Among 12 crystals with the fluorite structure, the one with a maximum zone-centre phonon frequency without LO shift of 1408.7 cm⁻¹, within 50.0 cm⁻¹, is sought. The maximum zone-centre phonon frequency without LO shift is calculated for one candidate at a time, with LDA in GPAW 26.7.0. Values of volume per atom from earlier calculations are available for all candidates. They are shown here.

| candidate | volume per atom (Å³) |
|---|---|
| TiH2 | 6.82 |
| NiSi2 | 12.81 |
| PtGe2 | 17.58 |
| PdSi2 | 15.62 |
| VH2 | 5.90 |
| SrF2 | 15.10 |
| TaH2 | 7.42 |
| PtSi2 | 15.73 |
| CoCu2 | 12.78 |
| RuSi2 | 14.68 |
| TiSi2 | 16.56 |
| AuSn2 | 24.11 |

Earlier results are available for crystals with the fluorite structure. They show that those with a larger volume per atom mostly have a lower maximum zone-centre phonon frequency without LO shift, and the candidates are chosen accordingly. The first choice is TiSi2, with a result of 314.1 cm⁻¹. This is too low. So a crystal with a smaller volume per atom is taken next: VH2, with 5.90 Å³. It gives 1401.2 cm⁻¹. The target is met by VH2, with 1401.2 cm⁻¹. In all, two runs were made.